Among 9 crystals of space group P3m1, I'm looking for one whose minimum optical phonon frequency comes to 68 cm⁻¹, within 2 cm⁻¹. Method: PET-OMat-S in UPET, one candidate per run. Earlier calculations give the bulk modulus of every candidate, listed below.

| candidate | bulk modulus (GPa) |
|---|---|
| Mg2Cd4Se3S3 | 48.80 |
| CdSnSb2 | 35.33 |
| AlIn5As3P3 | 55.51 |
| NiAuSn2 | 89.19 |
| ZrHfTi2Re8 | 255.47 |
| NbAl2Co8Ag | 159.41 |
| Zr2NbMo3N6 | 259.34 |
| Zn3BeSeS3 | 68.07 |
| Li3Mg5 | 25.37 |

Earlier results for crystals of space group P3m1 show that those with a higher bulk modulus mostly have a higher minimum optical phonon frequency as well. That guides which candidate to try.

1. First candidate: CdSnSb2. Its minimum optical phonon frequency comes out at 25 cm⁻¹.
2. Too low. Going to a higher bulk modulus, I picked Zr2NbMo3N6 (259.34 GPa), which gives 67 cm⁻¹.

That matches the target of 68 cm⁻¹, and the search is done after two runs.